Tuning the band gap of HfO2 (P4_2/nmc) through the biaxial strain in the (001) plane

At which biaxial strain in the (001) plane does HfO2 (P4_2/nmc) reach a band gap of 4.560 eV, within 0.050 eV? This is answered with PBEsol calculations in Quantum ESPRESSO. Only the settings 0, +1.5, +3 and +4.5 % are available for calculation.

Starting at 0 %, the result is 4.695 eV. A value that is too high at the end of the range leaves only one direction open. This was the case for the first run. The next run used +1.5 %. The calculation gave 4.447 eV. The search ends without a setting that meets the tolerance. The two neighbouring settings 0 % and +1.5 % bracket the target of 4.560 eV. Their results both lie outside the tolerance. The closest result is 4.447 eV, obtained with +1.5 %. Interpolating linearly between them gives about +0.8 %.